**Finding a crystal with a set maximum gap near the Fermi level among point defects in crystals that contain zinc**

Among 11 point defects in crystals that contain zinc, I am looking for one with a maximum gap near the Fermi level of 0.42 eV, within 0.08 eV. I calculate the maximum gap near the Fermi level one candidate at a time with PBE+D3(BJ) in VASP.

I start from earlier calculations, which give the distance to the site's neighbours for every candidate:

```
candidate  crystal structure                                                                defect  mean distance to neighbours (Å)
MgZnCl4                 C2/m                                                                25% Ga                           2.5928
ZnSnTe2                  R3m                                            Hg-doped, cell of 28 atoms                           2.7939
ZnPb3O4                 P4mm                                                              8.33% In                           2.2085
ZnSn3O4                 I4mm                                                              8.33% Sb                           2.1170
ZnSn2O3               P2_1/m                                            Au-doped, cell of 24 atoms                           2.5658
ZnPbSeS                 P3m1                                            In-doped, cell of 32 atoms                           2.6539
ZnCdSeS                  R3m                                                               14.3% P                           2.3565
ZnSiN2                   R3m  Ga-doped, +0.8% biaxial strain in the (0001) plane, cell of 28 atoms                           1.9274
ZnSnSe2                  R3m                                            Bi-doped, cell of 28 atoms                           2.9461
MgZnO2                  Pmma                         25% Al, +2% biaxial strain in the (100) plane                           1.9101
ZnAl2SiO6              P-3m1                                            Ga-doped, cell of 40 atoms                           2.0373
```

For point defects in crystals that contain zinc, the maximum gap near the Fermi level is mostly smaller where the distance to the site's neighbours is larger, according to earlier results. This guided my choice.

First I calculated Hg-doped ZnSnTe2, and the maximum gap near the Fermi level is 0.23 eV. The value is too low. So the next pick is In-doped ZnPbSeS, whose distance to the site's neighbours is smaller, at 2.6539 Å. It gives 0.45 eV. I therefore ended the search here, since this is the crystal I set out to find.